**The strain normal to the plane of ZnS (zinc blende) as a function of biaxial strain in the (111) plane: locating a target value**

The aim here is to find the biaxial strain in the (111) plane at which the strain normal to the plane of ZnS (zinc blende) comes to -0.32 %, within 0.07 %. Each step is an LDA calculation run in CP2K. Since calculations could be done at -1, -0.5, +0.5 and +1 % only, the question must be answered among these values.

The search opens with a run at -0.5 %, which gives 0.34 %. At present the result is too high. We know that a crystal that is stretched in a plane usually gets thinner across it, and this points towards +1 %. That setting gives -0.67 %. The linear estimate from the last two runs is about +0.48 %. The nearest setting we can use is +0.5 %, giving -0.34 %. We have thus reached -0.32 % within the tolerance, and the search finishes here.

The following table summarises each run in turn, from first to last.

| strain (%) | normal strain (%) |
|---|---|
| -0.5 | 0.34 |
| 1 | -0.67 |
| 0.5 | -0.34 |